For In2Si2O7 (C2/m), the strain along [100] under uniaxial stress is sought at which the minimum direct gap equals 5.51 eV within a tolerance of 0.01 eV. The minimum direct gap is calculated with GLLB-SC using GPAW 26.7.0. The underlying structures are those obtained from an earlier relaxation with PBEsol. Calculations are available only at -2.4, -1.2, 0, +1.2 and +2.4 %.

At 0 %, the starting point, the calculation gives 5.58 eV. This is above the target. As a single run does not show which direction to take, a second run is made at +2.4 %. It gives 5.49 eV. With the target enclosed by the runs at 0 % and +2.4 %, the next calculation is placed between them, at +1.2 %. It yields 5.54 eV. Between the neighbouring settings +1.2 % and +2.4 % the result passes through 5.51 eV, but neither setting gives a value within the tolerance. The closest result, 5.49 eV, belongs to +2.4 %. A linear estimate places the target at about +1.9 %.